### The biaxial strain in the (0001) plane needed for a set volume per atom of YAl2GaO6 (R32)

Goal: the biaxial strain in the (0001) plane at which YAl2GaO6 (R32) has a volume per atom of 11.033 Å³, within 0.020 Å³. Calculations with PBE in VASP. Runs are possible only at 0, +1, +2 and +3 %.

First run at 0 %: 10.619 Å³. Stretching a crystal usually gives it more volume. With the value too low, this points to +2 %, which gives 10.896 Å³. A straight line through the last two runs reaches the target near +3.0 %. The nearest available setting is +3 %, which gives 11.035 Å³. This is within tolerance, and the search ends after three runs.